The lattice parameter a of InCu2 (P6_3/mmc) is to be brought to 4.3369 Å, within 0.0040 Å. The required pressure is found by runs with r2SCAN, done in VASP 6.6.1. Available settings: 0, 2.5, 5 and 7.5 GPa. No other settings can be run.

The first run is made at 0 GPa. It gives 4.4193 Å. 5 GPa is chosen next. The reason is that the current value is too high and pressure usually shortens the lattice parameters. The run at 5 GPa gives 4.3628 Å. The last two runs are joined by a straight line. It meets the target at about 7.3 GPa. At 7.5 GPa, the nearest setting, 4.3374 Å is found. The target of 4.3369 Å is therefore reached within the tolerance. The search stops here.